Our task is to find, among 10 crystals of two elements, a crystal whose density is 7.180 g/cm³, within 0.300 g/cm³. Each candidate is calculated in turn with LDA, using Quantum ESPRESSO.

For every candidate the mean atomic mass is known beforehand, and we list it below.

```
candidate            mean atomic mass (u)
KAu5 (P6/mmm)                         171
MnNi (CsCl type)                       57
VW (CsCl type)                        117
CdAs2 (I4_122)                         87
Mo3Ge (Pm-3n)                          90
ScNi2 (cubic Laves)                    54
Li2Au (I4/mcm)                         70
HgTe (NiAs type)                      164
SrP (P-62m)                            59
RuSe2 (P6_3/mmc)                       86
```

Earlier results for crystals of two elements show that those with a higher mean atomic mass mostly have a higher density. We use this to guide the choice.

The first candidate is MnNi, and its density comes out as 8.343 g/cm³.

The result is above the target. We therefore try ScNi2, with a lower mean atomic mass of 54 u, and obtain 7.081 g/cm³.

The search is finished, since this crystal comes close enough to 7.180 g/cm³. It took two runs.